Effect of pressure on the density of CdCu2SiTe4 (I-42m)

Goal: find the pressure at which CdCu2SiTe4 (I-42m) has a density of 6.12 g/cm³, within 0.03 g/cm³. We use PBEsol calculations in SIESTA. The data set covers 0, 2, 4 and 8 GPa and no other settings.

At 0 GPa, the first run gives 5.88 g/cm³. The value so far is too low. Since pressure raises the density, the next run uses 2 GPa. It gives 6.06 g/cm³.

The last step helped, but not enough. Next is 8 GPa. It gives 6.52 g/cm³. The target lies between the results at 2 GPa and 8 GPa. So the next run is at 4 GPa, between them. It gives 6.23 g/cm³. No available setting works. 2 GPa gives a result on one side of 6.12 g/cm³ and 4 GPa on the other. They are neighbours. Both miss the tolerance. The nearest result is 6.06 g/cm³, from 2 GPa. Interpolating between the two gives about 2.7 GPa.